# Which share of Si replaced by Ga gives W3Si4Ge2 (C2/m) the wanted lattice parameter a

I looked for the share of Si replaced by Ga that brings the lattice parameter a of W3Si4Ge2 (C2/m) to 12.186 Å, within 0.004 Å, using MACE-MPA-0 in MACE 0.3.16 and trying one setting after another. Runs are possible only at 0, 6.25, 12.5 and 25 %, so that is the set of settings to choose from.

At 12.5 %, the first calculation came out at 12.213 Å. The value was too high. A single run says nothing about the direction, so the second run went to 25 %, where the result was 12.253 Å. A straight line through the last two runs reaches the target at about 4.1 %, and the nearest setting available is 6.25 %, which gave 12.194 Å. That step went the right way but not far enough, so I went further on to 0 %, which gave 12.174 Å. No setting reached the target in the end. 0 % and 6.25 % are neighbours among the available settings, and 12.186 Å lies between their results, yet neither result falls within the tolerance. The closer of the two is 6.25 %, with 12.194 Å, and a straight line between them reaches the target at about 3.7 %.